### Finding a crystal with the wanted volume per atom among crystals that contain silicon

We search 11 crystals that contain silicon for one with a volume per atom of 8.2 Å³, within 0.5 Å³, and calculate each candidate in turn with PBE+D3(BJ) in SIESTA. The following table gives the mean atomic mass, known in advance, for each candidate.

| candidate | structure | mean atomic mass (u) |
|---|---|---|
| Si3P4 | P6_3/m | 29.74 |
| CaSiO3 | R-3c | 23.23 |
| SiO2 | fluorite | 20.03 |
| AlAgSi2N4 | I-4 | 30.88 |
| GeSiC2 | P3m1 | 31.18 |
| Si3N4 | I-43d | 20.04 |
| Si3N4 | Fd-3m | 20.04 |
| MgSiN2 | P3m1 | 20.10 |
| In2Si2O7 | C2/m | 36.16 |
| SiS2 | P2_1/c | 30.74 |
| SiP2O7 | P6_3/m | 20.20 |

The choice of candidates follows earlier results for crystals that contain silicon, in which those with a higher mean atomic mass mostly show a larger volume per atom. Our first calculation, for SiS2, yields 21.6 Å³. This is too high, so we move to a crystal with a lower mean atomic mass: SiO2, with 20.03 u. It gives 8.0 Å³. So this crystal is the one we look for, found after two runs.